**Finding the strain along [010] under uniaxial stress that gives Sc2GeTe3Se (Imm2) a chosen density**

The target is a density of 5.138 g/cm³ for Sc2GeTe3Se (Imm2), with a tolerance of 0.006 g/cm³. We vary the strain along [010] under uniaxial stress and calculate each setting with PET-OMat-S in UPET 0.3.1. For this question the available settings are -1.6, -0.8, 0, +0.8 and +1.6 %. Intermediate values cannot be run.

We start at -1.6 % and obtain 5.261 g/cm³. The result so far is too high, and stretching a crystal usually lowers its density. On that basis the search continues with -0.8 %, which returns 5.233 g/cm³. A linear estimate from the last two runs puts the target near +1.91 %. We run at +1.6 %, the closest setting available, and get 5.139 g/cm³. At +1.6 % we obtain 5.139 g/cm³, close enough to 5.138 g/cm³. That ends the search after three runs.